Calculations at the MACE-MPA-0 level in MACE are used here to find at which pressure the density of Ru2SnPbO6 (P4/mmm) equals 8.523 g/cm³, within 0.020 g/cm³. We can run the calculations at 0, 2.5, 5, 7.5 and 10 GPa, and at no other settings.

A first run at 5 GPa comes out at 8.337 g/cm³. So far the result is too low. It is known that pressure raises the density. Following this, the search moves to 10 GPa and obtains 8.534 g/cm³. This lies within the tolerance, so the search ends here. For exactly 8.523 g/cm³, the interpolated setting is about 9.72 GPa.